### Dependence of the density of Pt2SiGe (P2_1/m) on biaxial strain in the (010) plane

For Pt2SiGe (P2_1/m), the biaxial strain in the (010) plane is sought that gives a density of 12.556 g/cm³ to within 0.008 g/cm³. Each setting is evaluated with PBE in VASP. Calculations are available only at 0, +0.5, +1 and +1.5 %, so the question can be answered only for these settings.

The first run, at 0 %, gives 12.612 g/cm³. Given that stretching a crystal usually lowers its density, and that the present value is too high, the setting +0.5 % follows. Its result is 12.558 g/cm³. That value is acceptable, and the search is complete.